This entry identifies which of 15 crystals of four elements has an effective electron mass of 0.39 mₑ, within 0.03 mₑ. It calculates the effective electron mass for one candidate at a time with WC in GPAW 26.7.0. The following table gives the band gap of each candidate from earlier calculations.

| candidate | band gap (eV) |
|---|---|
| ScGaIn2O6 (R3) | 2.327 |
| MgZnCdTe3 (P3m1) | 0.952 |
| Zn4TeSe2S (Pm) | 0.669 |
| CdCu2SiSe4 (I-42m) | 0.308 |
| ScPSe2S2 (C2) | 0.816 |
| Li2Ga2Se3S (C2) | 2.224 |
| BaLiPdH3 (P6_3/mmc) | 1.228 |
| Ga2In2AsP3 (Amm2) | 0.519 |
| BeCd2HgS4 (Pmm2) | 0.882 |
| AlPSe2S2 (C2) | 1.418 |
| Ga2TeSeS (Cc) | 1.681 |
| Be3CdSe3S (R3m) | 2.530 |
| MgHgTeSe (P3m1) | 0.328 |
| NaGa2TlTe4 (I422) | 0.770 |
| ScAlGa2N4 (P3m1) | 2.442 |

In earlier results for crystals of four elements, the effective electron mass is mostly larger when the band gap is larger. The candidates are chosen with this in mind.

The search starts with MgHgTeSe, whose effective electron mass comes out at 0.05 mₑ. Too low. A candidate with a larger band gap follows, namely AlPSe2S2 at 1.418 eV, and yields 0.59 mₑ. A straight line through the last two results reaches the target at a band gap near 1.014 eV. Nearest among those left is MgZnCdTe3 (0.952 eV), with a result of 0.09 mₑ. A straight line through the last two results puts the target at a band gap of about 1.232 eV. Among the remaining candidates, BaLiPdH3 comes nearest (1.228 eV) and gives 0.38 mₑ. The search ends here, after four runs, with this crystal as the answer.